I want to find the biaxial strain in the (100) plane at which WMoN2 (Pmc2_1) has a strain normal to the plane of −1.1 %, to within 0.2 %. The runs use PBEsol in the unnamed plane-wave code. Runs are possible only at the following settings: -3, -1.5, +1.5 and +3 %.

First run: at −3 %, the value is 2.5 %. So far the result is too high. It is known that a crystal that is stretched in a plane usually gets thinner across it. That points to −1.5 % as the next setting, and it gives 1.2 %. A straight line through the last two runs reaches the target at about +1.2 %. The nearest available setting is +1.5 %, which gives −1.1 %. This meets the target of −1.1 % within the tolerance, which ends the search.

The runs described so far are listed below in the order in which they were done.

| strain (%) | normal strain (%) |
|---|---|
| −3 | 2.5 |
| −1.5 | 1.2 |
| 1.5 | −1.1 |